The question here is at which biaxial strain in the (100) plane the in-plane stress of Al2Cu2SbPCl2 (C2) reaches -0.62 GPa, within 0.10 GPa. We answer it with PET-OMat-S calculations in UPET 0.3.1. The available settings are limited to -1.6, -0.8, +0.8 and +1.6 %.

The first calculation is done at -1.6 %. It comes out at -1.19 GPa. Our current value is too low, and more stretching needs more tensile stress. The search therefore moves to +0.8 %, which gives 0.63 GPa. A linear estimate from the last two runs points to about -0.85 %. The nearest setting we can use is -0.8 %, and it gives -0.58 GPa. The result falls within the tolerance, so the search is finished after three runs.

For reference, here are all of these runs again, in the order they were carried out.

| strain (%) | in-plane stress (GPa) |
|---|---|
| -1.6 | -1.19 |
| 0.8 | 0.63 |
| -0.8 | -0.58 |